The question is at which pressure the mean nearest-neighbour distance of WMoO6 (P4/mmm) reaches 1.9268 Å. A tolerance of 0.0020 Å is allowed. Calculations with SevenNet-l3i5 in SevenNet 0.13.0 answer it. The search is limited to the settings 0, 5, 10 and 15 GPa.

The first run is at 5 GPa. It gives 1.9112 Å.

The value so far is too low. We know that pressure usually brings the atoms closer together. The next setting is therefore 0 GPa. It gives 1.9265 Å. This is within the tolerance. The search ends.